In4AsP3 (P-43m): the share of P replaced by N that gives a chosen Young's modulus

Goal: the share of P replaced by N at which the Young's modulus of In4AsP3 (P-43m) reaches 109.40 GPa, within 2.00 GPa. Calculations use PET-MAD-S 1.6 in UPET 0.3.1. The choice is limited to 0, 33.3, 66.7 and 100 %. Runs at other settings are not possible.

The first run is at 0 %. It gives 73.51 GPa.

Run one was at an extreme setting. The value was below the target. Only one direction is left to search. 33.3 % was tried next. Result: 77.87 GPa.

The value moved toward the target but did not reach it. 100 %, further on, gives 109.86 GPa.

This is within the tolerance. The search ends here.

By interpolation, the setting for exactly 109.40 GPa is about 99.0 %.